## The biaxial strain in the (010) plane required for a chosen mean nearest-neighbour distance in Zr2HfTaGe4 (Pmmm)

We wish to determine the biaxial strain in the (010) plane for which Zr2HfTaGe4 (Pmmm) has a mean nearest-neighbour distance of 2.740 Å, allowing a tolerance of 0.003 Å. Each trial is a calculation with PBE, carried out in GPAW. The search is restricted to the settings at which runs can be performed, namely -1, -0.5, 0, +0.5 and +1 %.

The calculation at 0 %, our starting point, gives 2.726 Å.

We know from physics that stretching a crystal usually moves its atoms apart. With the present value too low, the appropriate next setting is +1 %, and the calculation there gives 2.753 Å.

Drawing a straight line through the two most recent points, we expect the target at roughly +0.52 %. The closest setting we can use is +0.5 %. It gives 2.739 Å.

This lies within the tolerance of the target, and the search ends here after three runs.